We ask at which thickness of a film with (110) faces the work function of ZrSi (Cmcm) reaches 3.155 eV, within 0.020 eV. PBEsol calculations in VASP answer this. Calculations are available only at 3.5, 7, 10.5 and 13.9 Å.

The search begins at 13.9 Å, with a result of 2.787 eV. The search began at an end of the available settings. That result falls short of the target. The next candidate is 10.5 Å, on the only side left. It yields 2.792 eV.

The direction is right. The step was not large enough, so we continue to 7 Å. It gives 2.865 eV. This moves toward the target but falls short. At 3.5 Å, further on, the result is 3.148 eV. The result lies within the tolerance. The search ends after four runs.